Screening crystals that contain platinum for a specified density

This entry documents a search among 10 crystals that contain platinum for a density of 13.2 g/cm³ (tolerance 0.2 g/cm³), evaluating candidates individually with PBE in VASP 6.6.1.

The following table gives the known mean atomic mass for all candidates.

| candidate | mean atomic mass (u) |
|---|---|
| MgPtS3 (P4mm) | 63 |
| PtSb (zinc blende) | 158 |
| Pd2PtSe6 (P-31m) | 98 |
| Al4Pt (P-3m1) | 61 |
| Pd3PtB2 (P3m1) | 89 |
| HgPtSeF3 (P4/mmm) | 89 |
| Hf4Pt (P6/mmm) | 182 |
| PtSe2 (I4/mmm) | 118 |
| PtSiPb3 (cubic perovskite) | 169 |
| PtP3 (Cu3Au type) | 72 |

The choice of candidate is guided by earlier results for crystals that contain platinum: where the mean atomic mass is higher, the density is mostly higher as well.

The first calculation, for Al4Pt, yields 6.2 g/cm³. Since the result is below target, Hf4Pt is chosen for its higher mean atomic mass of 182 u. It gives 13.3 g/cm³. As the result falls within the tolerance, this crystal is the one the search was for.